A target elastic constant C33 among crystals of three elements

Using r2SCAN in the unnamed code, we work through 11 crystals of three elements, one at a time, in search of an elastic constant C33 of 338.1 GPa within 10.0 GPa. For each candidate, the volume per atom is already known from earlier calculations:

| candidate | structure | volume per atom (Å³) |
|---|---|---|
| TiMnF6 | R-3 | 13.8 |
| Ca3MgO4 | P4/mmm | 12.8 |
| TiAgPt2 | P-6m2 | 15.9 |
| ScInTe2 | R-3m | 30.8 |
| CuAg2Sn | I-4m2 | 17.3 |
| Mg2Ni3B | R-3m | 11.5 |
| ScNbB4 | P6/mmm | 9.5 |
| RbClO3 | R3m | 17.3 |
| MgCdTe2 | P-3m1 | 27.4 |
| AlInO3 | R32 | 10.5 |
| AlCuAg2 | I-4m2 | 15.1 |

For crystals of three elements, earlier results link a larger volume per atom to a mostly lower elastic constant C33, and the search relies on this link.

The search starts at MgCdTe2, whose elastic constant C33 is 94.8 GPa. The value falls short of the target, so we move to AlCuAg2, whose volume per atom of 15.1 Å³ is smaller. It gives 156.9 GPa. This is too low, so we turn to a crystal with a smaller volume per atom: ScNbB4, with 9.5 Å³, which gives 434.7 GPa. A straight line through the last two results puts the target at a volume per atom of about 11.4 Å³. Of the remaining candidates, Mg2Ni3B comes closest, with 11.5 Å³, and gives 285.3 GPa. Drawing a straight line through the two latest results, we expect the target at a volume per atom of about 10.8 Å³. We take AlInO3, at 10.5 Å³ the closest left, and obtain 318.0 GPa. After five runs, the search ends without a match. The results so far and the rule that guides the search place the wanted crystal at a volume per atom between 9.5 Å³ and 10.5 Å³, yet none of the untried candidates falls in this range. The closest result is that of AlInO3, at 318.0 GPa.